On the biaxial strain in the (010) plane required for a given mean nearest-neighbour distance of Nb2Al3CuRu4 (Amm2)

The aim was a mean nearest-neighbour distance of 2.5587 Å for Nb2Al3CuRu4 (Amm2), to within 0.0020 Å, by adjusting the biaxial strain in the (010) plane. The calculations used PBEsol in VASP. Runs are possible at -1.6, -0.8, 0, +0.8 and +1.6 % and at no other settings.

At 0 %, the calculation gives 2.5823 Å. Because stretching a crystal usually moves its atoms apart, and the current value is too high, the appropriate next step is -1.6 %. The run there gives 2.5594 Å. The result is within the tolerance, which ends the search after two runs.